Question: at which biaxial strain in the (11-20) plane does the strain normal to the plane of Si4GeSn5 (R3m) reach 1.657 %, within 0.200 %? Calculations with PET-MAD-S 1.6 in UPET 0.3.1 answer it. Runs are available only at -2, -1, +1 and +2 %.

First run: +1 %, giving −0.808 %. The value is too low, and a crystal that is stretched in a plane usually gets thinner across it. So −1 % comes next. It gives 0.764 %. The last two runs, joined by a straight line, point to about −2.1 %. The closest available setting is −2 %, which gives 1.591 %. This meets the target of 1.657 %. No further runs.